### Al11InO17 (P6_3/mmc): setting the volume per atom by biaxial strain in the (10-10) plane

For Al11InO17 (P6_3/mmc), runs with PET-OMat-S in UPET 0.3.1 search for the biaxial strain in the (10-10) plane that brings the volume per atom to 11.171 Å³, within 0.020 Å³. Runs are possible only at -1, 0, +1 and +2 %.

At 0 %, the first run gives 11.006 Å³. It is known that stretching a crystal usually gives it more volume. With the current value too low, that points to +1 %, and the run there gives 11.161 Å³. The target of 11.171 Å³ is met within the tolerance, and the search is complete after two runs.